# Target Debye temperature among crystals that contain potassium

Which of 10 crystals that contain potassium has a Debye temperature of 559.3 K, within 20.0 K? The Debye temperature is calculated with MACE-MPA-0 in MACE, one candidate at a time.

The mean nearest-neighbour distance of each candidate is known from earlier calculations:

```
candidate,structure,mean nearest-neighbour distance (Å)
KHf2TiO6,Fm-3m,2.222
KAs2,cubic Laves,3.120
RbKSn2O3,R-3m,2.379
KScNb2O6,Amm2,2.096
KCa4AsO3,P-6m2,2.389
KBaZrNbO6,F-43m,2.224
K2FeCoSe4,C2,2.578
K6BiAs,P4/mmm,3.613
KBi2,cubic Laves,3.588
KScTi2O6,Fm-3m,2.091
```

In earlier results for crystals that contain potassium, the Debye temperature is mostly lower where the mean nearest-neighbour distance is larger. Candidates are chosen accordingly. The search starts with K2FeCoSe4, whose Debye temperature comes out as 150.7 K. To bring the value up, KScTi2O6 with a smaller mean nearest-neighbour distance (2.091 Å) is calculated next: 732.0 K. The last two results, joined by a straight line, reach the target at a mean nearest-neighbour distance of about 2.236 Å. Of the remaining crystals, KBaZrNbO6 with 2.224 Å is closest. It gives 559.6 K. The value falls inside the tolerance, so the search stops with this crystal.